What biaxial strain in the (010) plane gives TaWN2 (Pmm2) the Fermi velocity we are after

To find the biaxial strain in the (010) plane at which TaWN2 (Pmm2) has a Fermi velocity of 4.818 ×10⁵ m/s (within 0.010 ×10⁵ m/s), I did a series of PBE runs with VASP. I should mention that I'm limited to 0, +1, +2 and +3 %, and runs at any other setting aren't possible.

The first run, at 0 %, gave 4.937 ×10⁵ m/s. The first run used a setting at one end of the range, and its result was too high. That leaves only the settings on one side, so I tried +2 % next, which gave 4.817 ×10⁵ m/s.

That falls within the tolerance, so no further runs were needed. Exactly 4.818 ×10⁵ m/s would, by interpolation between the runs, correspond to about +1.98 %.